**CdTe (wurtzite): finding the share of Cd replaced by Al that gives a chosen lattice parameter c**

Which share of Cd replaced by Al gives CdTe (wurtzite) a lattice parameter c of 7.4415 Å, within 0.0100 Å? To find out, we ran PBEsol calculations in VASP at several settings. Only the settings 0, 5.56, 12.5 and 25 % were available for the runs.

The first run, at 25 %, gives 7.1445 Å. With the first run at the extreme setting and its value too low, there is no room to move outward. The search proceeds with 12.5 % and obtains 7.4121 Å. Since the result is closer but still short of the target, we continue to 5.56 %, which yields 7.4432 Å. The result is close enough to the target of 7.4415 Å, and the search stops after three runs. If the runs are interpolated, 7.4415 Å itself corresponds to roughly 5.94 %.